## Screening crystals of space group C2/m for a given formation energy

Calculations with PET-MAD-S 1.6 in UPET search 14 crystals of space group C2/m for a formation energy of -2.9517 eV/atom, within 0.0700 eV/atom. One candidate is calculated at a time. The following table shows the mean nearest-neighbour distance for each candidate, taken from earlier calculations.

| candidate | mean nearest-neighbour distance (Å) |
|---|---|
| ZrTiN2 | 2.1734 |
| K4AgAuSb2 | 3.1303 |
| Y2ScInN4 | 2.3315 |
| YScGaN3 | 2.0990 |
| Be3CdF8 | 1.7003 |
| AlCuIr | 2.5193 |
| K4AgAuAs2 | 2.9631 |
| Pb2BiPS6 | 2.4506 |
| LuZrAu4 | 2.9208 |
| K4AgAuP2 | 2.8734 |
| ZrTa2C3 | 2.2502 |
| IrRu | 2.6828 |
| Sc2Al3InN6 | 2.1465 |
| Hf2V2CN3 | 2.0986 |

Among crystals of space group C2/m, a larger mean nearest-neighbour distance mostly goes with a higher formation energy, according to earlier results. The search made use of this.

First, Sc2Al3InN6 is tried. It gives a formation energy of -1.2566 eV/atom.

This exceeds the target. Be3CdF8 is chosen next, since its mean nearest-neighbour distance of 1.7003 Å is smaller. The result is -2.9843 eV/atom.

This crystal is therefore the one sought.